## The biaxial strain in the (010) plane required for a target mean nearest-neighbour distance of PtSeS (C2/m)

Calculations with PBE+D3(BJ) in VASP are used to find the biaxial strain in the (010) plane that brings the mean nearest-neighbour distance of PtSeS (C2/m) to 2.451 Å, within 0.001 Å. Calculations are available only at the following settings: 0, +1.5, +3 and +4.5 %.

Starting at 0 %, the value comes out as 2.434 Å. Because stretching a crystal usually moves its atoms apart and the value so far is too low, +3 % is the setting to try next. It gives 2.447 Å.

By a linear estimate, the target lies at about +3.9 %. The next run uses the nearest available setting, +4.5 %, and gives 2.450 Å. This is within the tolerance, which ends the search after three runs.